Problem: for SnSe (Pnma), which strain along [010] under uniaxial stress brings the mean nearest-neighbour distance to 2.772 Å within 0.001 Å? Each trial is a rev-vdW-DF2 calculation in Quantum ESPRESSO. We may compute the crystal at 0, +0.75, +1.5 and +2.25 % and at no other setting.

Start at +2.25 %: the result is 2.767 Å. Result of the first run: too low, at the end of the range. Hence the search continues on the one remaining side, with +1.5 %, which gives 2.769 Å.

Not far enough yet. The next run, further along at 0 %, gives 2.775 Å. By a straight line through the last two runs, the target lies at about +0.75 %. Running +0.75 %, the closest available, yields 2.772 Å. Close enough to 2.772 Å, within the tolerance. Done.